### Candidates for a given effective hole mass from crystals of space group P-3m1

The question is which of 14 crystals of space group P-3m1 has an effective hole mass of 3.4 mₑ, within 0.1 mₑ. The effective hole mass is calculated one candidate at a time with PBEsol in VASP. The candidates and their band gaps, known from earlier calculations, are shown in the table below.

```
candidate   band gap (eV)
Sr2ZrSnS6             0.5
SrMg2N2               1.8
Li5AgCl6              3.3
Na2CuCl3              1.6
GaCu2BiO4             0.6
Y2Ge2Te5              0.9
SrAl2C2               0.4
Ba3Hf2SnO9            4.3
Mg3AsP                1.0
La2SO2                3.0
Nb2SnO6               1.0
Ge2PbTe3              0.4
BaMg2Sb2              0.8
ScAgSe2               0.4
```

For crystals of space group P-3m1, earlier results link the band gap and the effective hole mass. Where the band gap is larger, the effective hole mass is mostly larger. This guides the selection. The first candidate is Nb2SnO6. Its effective hole mass comes out as 1.6 mₑ. The value is below the target. The next candidate needs a larger band gap. Li5AgCl6 has 3.3 eV and gives 3.4 mₑ. The tolerance is met by this crystal. The search took two runs in total.